## Finding the biaxial strain in the (100) plane that gives AlInCu2O4 (Imm2) a target band gap

I look for the biaxial strain in the (100) plane at which the band gap of AlInCu2O4 (Imm2) comes to 1.093 eV, within 0.009 eV, using LDA+U in SIESTA 5.4.2. The calculations start from structures previously relaxed with PBE. Runs were possible only at -1, -0.5, 0, +0.5 and +1 %, so the answer is limited to these settings.

The first run, at 0 %, gives 1.042 eV. The result lies below the target, but the direction is not yet clear from one run, so I try +0.5 %. That gives 0.996 eV. A linear estimate from the last two runs puts the target near -0.55 %, so I run at -0.5 %, the closest available setting. It gives 1.088 eV. This falls within the tolerance, so I ended the search.